Picking one of the phosphorus-doped crystals by its maximum gap near the Fermi level

Among 11 phosphorus-doped crystals, we looked for one with a maximum gap near the Fermi level of 0.27 eV, within 0.05 eV. The maximum gap near the Fermi level was calculated with PBE+D3(BJ) in VASP, candidate by candidate.

Each candidate had a change in volume per atom from previous calculations. These values are listed below.

```
candidate  crystal structure                                                               defect  change in volume (%)
CdH2O2                 P-3m1  P-doped, −1.6% biaxial strain in the (0001) plane, cell of 30 atoms                   6.4
Sb4Se3SI4                 Pm                                            P-doped, cell of 24 atoms                  -1.2
Sn2SeS3               Pmc2_1                                            P-doped, cell of 24 atoms                  -2.3
HfSnS4                  P3m1                                            P-doped, cell of 24 atoms                  -1.6
Li3LaSeC                P3m1                                            P-doped, cell of 24 atoms                  -0.8
BiSCl                   Pnma                                            P-doped, cell of 24 atoms                  -0.8
NbSeSBr2                C2/m                                            P-doped, cell of 30 atoms                  -0.1
BiSbSe2I2             Pmn2_1                                            P-doped, cell of 24 atoms                  -0.7
ZrSnO4                 P-3m1                                            P-doped, cell of 24 atoms                   7.1
W3MoSe2S6                 Pm                                            P-doped, cell of 24 atoms                  -1.3
Sn4Se5S3                  Cm                                            P-doped, cell of 24 atoms                  -2.9
```

Among phosphorus-doped crystals, a larger change in volume per atom had mostly gone with a larger maximum gap near the Fermi level in earlier results. We used this to choose. First came P-doped Li3LaSeC. Its maximum gap near the Fermi level was 1.37 eV. This was too high. We picked P-doped Sn2SeS3, with a smaller change in volume per atom of -2.3 %. The result was 0.27 eV. This was the crystal we were looking for. The search stopped.